To find the strain along [010] under uniaxial stress giving Ti2NbVO8 (Pmmm) a density of 4.908 g/cm³ (tolerance 0.005 g/cm³), a series of PBEsol calculations was run in VASP 6.6.1. Permitted settings for the runs: -3, -2, -1 and 0 %.

A first calculation at 0 % yields 4.806 g/cm³. The last value is too low. Because stretching a crystal usually lowers its density, the search moves to -1 %. The result there is 4.841 g/cm³. A straight line through the last two points meets the target at about -2.9 %, so the next run is at -3 %, the nearest available setting. It gives 4.908 g/cm³. The result is within the tolerance, so no further runs are needed. Total: three runs.